**Searching crystals that contain mercury for a given longitudinal speed of sound**

Among 13 crystals that contain mercury, the goal is a longitudinal speed of sound of 3.98 km/s, within 0.07 km/s. Candidates are calculated individually with PET-MAD-S 1.6 using UPET.

Here is the volume per atom for each candidate, taken from earlier calculations:

```
candidate    structure  volume per atom (Å³)
MgCdHgSe3         P3m1                28.316
CaHgF4          P4/mmm                13.893
Hg5Se4S            R3m                29.056
CdHgSeS           P222                27.504
Zn4HgS5          I-4m2                20.759
MgCdHg2S4         Pmm2                25.047
Cd3HgTe2S2        P3m1                30.154
HgCdSe2          P-4m2                29.322
MgIn4HgS8        F-43m                22.902
Zn3Hg3Te5Se       P3m1                30.959
Hg4TeSeS2         P3m1                29.271
Zn2Cd3HgTe6       P3m1                32.980
HgZnTe2         P6_3mc                31.915
```

In crystals that contain mercury, the volume per atom and longitudinal speed of sound have tended to move in opposite directions in earlier results: a larger volume per atom mostly means a lower longitudinal speed of sound. That guides the search.

I started with Hg5Se4S, whose longitudinal speed of sound comes out as 2.88 km/s.

Since the result is too low, I moved to a crystal with a smaller volume per atom, namely Zn4HgS5 (20.759 Å³), which gives 4.66 km/s.

Fitting a straight line to the last two results suggests a volume per atom of about 23.929 Å³. Among the remaining candidates, MgIn4HgS8 (22.902 Å³) is nearest, and it gives 4.63 km/s.

The value is above the target. A crystal with a larger volume per atom is needed, so I took MgCdHgSe3 (volume per atom of 28.316 Å³), and it gives 3.48 km/s.

Drawing a straight line through the last two points, the target corresponds to a volume per atom near 25.962 Å³. The nearest remaining crystal is MgCdHg2S4 (25.047 Å³), which gives 3.71 km/s.

After five runs, the search ends without a match. Going by the results so far and the rule that guided the search, the crystal we want should have a volume per atom between 22.902 Å³ and 25.047 Å³, but none of the candidates left untried falls in that range. The closest result was that of MgCdHg2S4, at 3.71 km/s.